The question here is what strain along [010] under uniaxial stress brings the minimum direct gap of Na2TeH2O (Pm) to 1.43 eV, within 0.01 eV. Runs with PBE in GPAW are used to find it. The geometries were not relaxed with the method used for the values here, but with PBEsol. Within this data set, results can only be looked up at -3, -2, -1 and 0 %.

At 0 %, the first calculation gives 1.55 eV.
The first run used a setting at one end of the available range, and its value came out too high. Only settings on one side of it remain, so the next run uses -1 %. It gives 1.51 eV.
The last two runs define a straight line that meets the target at about -3.0 %. The nearest setting available is -3 %, where the calculation gives 1.43 eV.
That lies close enough to the target of 1.43 eV, so no further runs are needed.

Below, the runs described in this section are gathered in one table, kept in the order in which they were made.

| strain (%) | minimum direct gap (eV) |
|---|---|
| 0 | 1.55 |
| -1 | 1.51 |
| -3 | 1.43 |